### Solution: choosing among crystals that contain sulfur by density of states near the Fermi level

Problem: which of 9 crystals that contain sulfur has a density of states near the Fermi level of 0.36 states/eV per atom, to within 0.02 states/eV per atom? We calculate the density of states near the Fermi level with MS2 in GPAW 26.7.0, one candidate at a time. Before the calculations, all structures were relaxed with a different method, r2SCAN+D3(BJ). Below is the mean atomic mass of each candidate, known before the search starts.

| candidate | structure | mean atomic mass (u) |
|---|---|---|
| TaS2 | R-3m | 81.69 |
| GaS | P6_3/mmc | 50.89 |
| GaS | NiAs type | 50.89 |
| VReTe3S | P3m1 | 108.67 |
| Sn2CS2 | I4/mmm | 62.71 |
| PdPtTeS | R3m | 115.29 |
| TaS2 | R3m | 81.69 |
| TiReTe2S2 | P3m1 | 92.23 |
| TiMoTe2S2 | P3m1 | 77.19 |

Earlier results for crystals that contain sulfur show that those with a higher mean atomic mass mostly have a higher density of states near the Fermi level. We use this to decide which candidate to try next.

1. The first calculation, for TaS2 (R3m), gives 0.77 states/eV per atom.
2. The value exceeds the target. Next is GaS (P6_3/mmc), with a lower mean atomic mass, namely 50.89 u. The calculation gives 0.35 states/eV per atom.

The search ends here, since this is the crystal we wanted.